Calculations with PBEsol in VASP were performed for one candidate at a time, to identify which of 11 crystals that contain sodium has an effective hole mass of 0.573 mₑ within 0.100 mₑ.

The table below lists the band gap of each candidate as known from earlier calculations.

| candidate | band gap (eV) |
|---|---|
| K7NaO4 (P-43m) | 1.75 |
| NaLaZnCd3P4 (Pm) | 0.70 |
| NaBeBi (P6_3/mmc) | 0.74 |
| NaMgSb (P4/nmm) | 1.01 |
| NaCaI3 (Pnma) | 3.45 |
| NaTaO2 (P6_3/mmc) | 1.35 |
| CsNa3Se6 (Cm) | 0.75 |
| NaLaZn3CdP4 (Pm) | 0.51 |
| KNa2TlF6 (Fm-3m) | 3.42 |
| Na3LiCu4O4 (Imm2) | 1.37 |
| K2Na3CuSb2 (R3m) | 0.66 |

Earlier results for crystals that contain sodium show that those with a larger band gap mostly have a larger effective hole mass. This trend guided the choice of candidates. Starting with NaMgSb, the effective hole mass comes out as 0.390 mₑ. Since the value falls short of the target, NaTaO2 was taken next because of its larger band gap of 1.35 eV. The result is 0.630 mₑ. With this result within the tolerance, the search is complete. It required two runs.